Screening crystals of space group P6_3/mmc for a wanted maximum zone-centre phonon frequency without LO shift

The question is which of 10 crystals of space group P6_3/mmc has a maximum zone-centre phonon frequency without LO shift of 431.7 cm⁻¹, within 40.0 cm⁻¹. The maximum zone-centre phonon frequency without LO shift is calculated for one candidate at a time with r2SCAN in GPAW 26.7.0.

For each candidate, the known mean atomic mass is given in the following table.

```
candidate  mean atomic mass (u)
In                       114.82
LiTaTe2                  110.77
SrHCl                     41.36
K3Sb                      59.76
CaCuSb                    75.13
LiTaSe2                   86.46
KLiTe2                    75.31
C                         12.01
ScAl3C3                   23.13
CaAuAs                   103.99
```

In crystals of space group P6_3/mmc, the mean atomic mass and maximum zone-centre phonon frequency without LO shift have tended to move in opposite directions in earlier results: a higher mean atomic mass mostly means a lower maximum zone-centre phonon frequency without LO shift. That guides the search.

The first candidate is CaAuAs, with a maximum zone-centre phonon frequency without LO shift of 215.7 cm⁻¹. That is too low, so the next candidate should have a lower mean atomic mass: LiTaSe2, with 86.46 u. It gives 406.5 cm⁻¹. With this result the crystal counts as a match for 431.7 cm⁻¹, and no further candidates need to be checked.